### Search over pressure for a given volume per atom of Ti2SiGe (Pmmm)

The runs below seek the pressure at which Ti2SiGe (Pmmm) has a volume per atom of 13.51 Å³, within 0.08 Å³. All of them were carried out with LDA in the unnamed plane-wave code. Calculations in this data set can be run only at 0, 5, 10 and 20 GPa, and no intermediate settings are available.

The search begins at 0 GPa, where the result is 14.42 Å³.
The value so far was too high, and since pressure lowers the volume per atom, the search moved to 10 GPa, which gave 13.52 Å³.
The result falls within the tolerance around the target 13.51 Å³, which ended the search after two runs.